The share of N replaced by C at which the lattice parameter a of YSc3Al2N6 (Cm) reaches 11.77 Å, within 0.01 Å, was determined by calculations with MACE-MPA-0 in MACE 0.3.16. The settings at which runs are possible are limited to 0, 5.56, 8.33 and 16.67 %.

A value of 11.91 Å was obtained from the first run, at 8.33 %.

Too high a value was obtained, and one run does not show which way to go. A second run at 5.56 % gave 11.86 Å.

From a straight line through the last two runs, the target is expected at about 0.6 %. The closest available setting is 0 %, and it gave 11.77 Å.

This lies within the tolerance, and the search was stopped after three runs.